Target: an effective electron mass of 0.817 mₑ for WMoSe2S2 (P-6m2), within 0.010 mₑ. Variable: biaxial strain in the (0001) plane. Method: GFN1-xTB in tblite. Only the following settings are available: -0.75, 0, +0.75 and +1.5 %.

At 0 %, the first run gives 0.588 mₑ. Too low. A single run cannot tell which way to go. The next run is at +0.75 %: 0.565 mₑ. Reverse the direction. The run at -0.75 % gives 0.820 mₑ. The result is close enough to the target 0.817 mₑ. No further run is needed.